The question is which share of O replaced by S gives SiGeO4 (I-4) a density of 2.90 g/cm³, with a tolerance of 0.01 g/cm³. PBE calculations in CP2K settle it. The available settings are 0, 25, 50, 75 and 100 %. No other setting can be run.

Starting at 25 %, the result is 2.82 g/cm³.

The value is too low. One run gives no direction, so the next run is at 0 %, giving 2.90 g/cm³. Since the result is within the tolerance, the search ends.